The task is to identify which of 10 crystals that contain indium has a shear modulus within 1.0 GPa of 23.6 GPa, calculating the shear modulus with r2SCAN in the unnamed plane-wave code for one candidate at a time. Values of formation energy from earlier calculations are available for all candidates and are shown in the following table.

```
candidate           formation energy (eV/atom)
In2PN (P-4m2)                          −0.0723
AlGaIn2Se6 (P-6m2)                     −0.6129
AlInCu2O4 (P-3m1)                      −1.6991
MgIn4HgS8 (F-43m)                      −0.8654
AlGaIn2AsP3 (Cm)                       −0.4753
GaInCu2O4 (P-3m1)                      −1.3639
InCuO2 (P6_3/mmc)                      −1.3283
In4Cu4Te3SeS4 (P1)                     −0.4795
In2Ag2SeS3 (C2)                        −0.5787
MgAlInO4 (R3m)                         −2.6665
```

The search draws on a trend seen earlier for crystals that contain indium: a higher formation energy mostly comes with a lower shear modulus.

The first candidate is In2Ag2SeS3, with a shear modulus of 14.5 GPa. To bring the value up, MgIn4HgS8 is chosen for its lower formation energy of −0.8654 eV/atom. It yields 25.2 GPa. Linear estimate from the last two results: a formation energy of about −0.8225 eV/atom. Nearest remaining candidate: AlGaIn2Se6 (−0.6129 eV/atom). Result: 23.7 GPa. With this result the crystal in question is found, after three runs.